Target: a band gap of 2.392 eV, within 0.100 eV, among 9 crystals of four elements. Calculations are G0W0@PBE in VASP, one candidate per run. Before these runs, the structures were relaxed with PBEsol.

Known beforehand for all candidates: the mean atomic mass, as follows.

| candidate | mean atomic mass (u) |
|---|---|
| AlGaB2N4 (Amm2) | 21.79 |
| Sc2GaInO6 (P-3m1) | 37.04 |
| MgZnTeSe (P3m1) | 74.06 |
| Al2In2SbP3 (Amm2) | 62.29 |
| HfGeSn2As4 (Cm) | 98.53 |
| Li4AlGa3C4 (P-43m) | 26.00 |
| ScAlGa2N4 (P-42m) | 33.43 |
| Na2ScInO4 (P-3m1) | 33.72 |
| CuAgB2H8 (P3m1) | 16.76 |

From what I have seen before for crystals of four elements, the band gap tends to fall as the mean atomic mass rises. I pick candidates on that basis.

I started with AlGaB2N4 and got 4.405 eV. To bring the value down I chose Al2In2SbP3, whose mean atomic mass of 62.29 u is higher. Its result is 1.222 eV. Below target. Next candidate: Na2ScInO4, mean atomic mass 33.72 u, which is lower. It gives 2.406 eV. That matches 2.392 eV within tolerance, so I have my crystal.